### Si5PbN8 (R-3m): mean nearest-neighbour distance against biaxial strain in the (0001) plane

Aim: find the biaxial strain in the (0001) plane at which Si5PbN8 (R-3m) has a mean nearest-neighbour distance of 1.900 Å, within 0.002 Å. Method: GFN1-xTB, run in tblite 0.8.0. The available settings are 0, +1.5, +3 and +4.5 %, and no others.

At 0 %, the first calculation gives 1.874 Å.

So far the result is too low. It is known that stretching a crystal usually moves its atoms apart. The search therefore moves to +3 %, which gives 1.899 Å. This is close enough, and the search ends.